Screening crystals that contain tin for a target band gap

Among 9 crystals that contain tin, I look for one whose band gap is 1.06 eV within 0.08 eV. Each candidate gets its own r2SCAN+rVV10 calculation in the unnamed plane-wave code.

For every candidate, the mean atomic mass is known in advance and given below.

```json
[
  {"candidate": "SnBiSbTe4", "structure": "C2/m", "mean atomic mass (u)": 137},
  {"candidate": "BeCdSn2P4", "structure": "I-4", "mean atomic mass (u)": 60},
  {"candidate": "CdSnO3", "structure": "R-3", "mean atomic mass (u)": 56},
  {"candidate": "SnH22C16Br6N2F2", "structure": "P-1", "mean atomic mass (u)": 18},
  {"candidate": "MgGe4SnO6", "structure": "Pmm2", "mean atomic mass (u)": 44},
  {"candidate": "SnC", "structure": "P6_3mc", "mean atomic mass (u)": 65},
  {"candidate": "In2CdSnO6", "structure": "P-6m2", "mean atomic mass (u)": 56},
  {"candidate": "Sn2SeS", "structure": "Pmc2_1", "mean atomic mass (u)": 87},
  {"candidate": "Ca2TiSnO6", "structure": "Fm-3m", "mean atomic mass (u)": 34}
]
```

In earlier results for crystals that contain tin, the band gap mostly went down when the mean atomic mass went up. This guides the search. My first run is for BeCdSn2P4, and the result is 1.16 eV. Above the target. A crystal with a higher mean atomic mass comes next, SnC with 65 u, giving 1.06 eV. This crystal meets the target, and I end the search.